# Which of the iodine-doped crystals has the wanted change in volume per atom?

Out of 8 iodine-doped crystals, we wanted the one whose change in volume per atom is 2.34 %, give or take 0.06 %. Each candidate was calculated in turn with PET-OMAD-S+D3(BJ), using UPET 0.3.1.

Here is the distance to the site's neighbours of each candidate, taken from earlier calculations:

```
candidate,crystal structure,defect,mean distance to neighbours (Å)
WTeSe,P-6m2,"I-doped, cell of 24 atoms",2.728
ZnCdSeS,R3m,"I-doped, cell of 28 atoms",2.810
MgZn5Te3S3,P3m1,"I-doped, cell of 36 atoms",2.837
Sb2Te2Se,C2/m,"I-doped, cell of 30 atoms",3.220
WMo3S8,Pmm2,"I-doped, cell of 24 atoms",2.708
BiSbTe3,R-3m,"I-doped, cell of 30 atoms",3.148
MoSeS,P3m1,"I-doped, cell of 36 atoms",2.704
Sb2Se3,R-3m,"I-doped, cell of 35 atoms",3.150
```

A helpful pattern from earlier work on iodine-doped crystals is that those with a larger distance to the site's neighbours mostly have a smaller change in volume per atom. We can use that to decide which candidate to try.

1. Starting with I-doped BiSbTe3, the calculated change in volume per atom is 1.10 %.
2. The value is too low. Going to a smaller distance to the site's neighbours leads to I-doped MgZn5Te3S3 at 2.837 Å, which gives 2.34 %.

This is close enough to the target of 2.34 %, so the search ends here, after two runs.